This section finds the biaxial strain in the (001) plane at which In4CuAg3 (Pmm2) has a density of 8.467 g/cm³, within 0.004 g/cm³. The runs use PET-OMat-S in UPET 0.3.1. The calculations cover only the settings -0.75, 0, +0.75 and +1.5 %.

The first run, at 0 %, gives 8.450 g/cm³.
So far the value is too low. It is known that stretching a crystal usually lowers its density. The search therefore moves to -0.75 %, which gives 8.469 g/cm³.
This meets the target of 8.467 g/cm³ within the tolerance. The search is complete.